The question here is what pressure brings the density of Ga2GeTe4 (R-3m) to 6.95 g/cm³, within 0.04 g/cm³. Runs with r2SCAN+D3(BJ) in VASP are used to find it. Calculations exist at 0, 1.5, 3 and 4.5 GPa. Settings in between were not run.

At 4.5 GPa, the first calculation gives 7.04 g/cm³.

The value so far is too high. Since pressure raises the density, the next run uses 1.5 GPa, which gives 6.58 g/cm³.

Since the results at 1.5 GPa and 4.5 GPa lie on either side of the target, a run is made at 3 GPa in between. The result is 6.83 g/cm³.

The search stops here without a setting that fits. The neighbouring settings 3 GPa and 4.5 GPa give results on both sides of 6.95 g/cm³, but both are outside the tolerance. The closer of the two is 4.5 GPa, with 7.04 g/cm³. A straight line between them suggests about 3.9 GPa as the point where the target would be met.

The runs described above are summarised in the table below, in the order in which they were performed.

| pressure (GPa) | density (g/cm³) |
|---|---|
| 4.5 | 7.04 |
| 1.5 | 6.58 |
| 3 | 6.83 |